## Finding the strain along [001] under uniaxial stress at which Cu2OF2 (I4_1/amd) reaches a target volume per atom

Calculations with PBEsol in GPAW are used to find the strain along [001] under uniaxial stress at which the volume per atom of Cu2OF2 (I4_1/amd) equals 16.018 Å³ to within 0.003 Å³. Within this work, runs are possible at -2.4, -1.2, 0, +1.2 and +2.4 % and at no other settings.

The first run, at 0 %, gives 16.023 Å³. It is known that stretching a crystal usually gives it more volume. With the present value too high, the next run therefore uses -1.2 %, which yields 16.010 Å³. The search ends without a match. Between -1.2 % and 0 %, which are neighbours among the available settings, the result passes the target of 16.018 Å³, yet both values stay outside the tolerance. Of the two, 0 % comes closest, at 16.023 Å³, and linear interpolation places the target near -0.5 %.